This section describes how I searched for the share of Ga replaced by Al at which the lattice parameter a of Zn3Ga2O6 (R3m) equals 5.49 Å within 0.01 Å, with calculations at the PBE level in VASP 6.6.1. Only 0, 25, 50, 75 and 100 % can be used as settings.

A first run at 25 % results in 5.58 Å. Because the result is too high and a single point gives no direction, the next run was at 50 %. It yields 5.53 Å. A linear estimate from the last two points gives about 70 %, so I chose the nearest available setting, 75 %. This yields 5.49 Å. That is close enough to the target of 5.49 Å, and no further runs were needed.